To find the pressure at which ZnCO3 (R-3c) has a change in volume per atom of -9.00 % (within 0.40 %), I ran a series of PBEsol calculations with Quantum ESPRESSO. Only 5, 10, 15 and 20 GPa are available as settings for the runs.

The first run, at 20 GPa, gives -11.37 %. The first run used the setting at the very end of the range, and its result was too low, so the search continued with the settings on the only side left, beginning with 15 GPa. It gave -9.15 %. That meets the target within the tolerance, so we can stop here.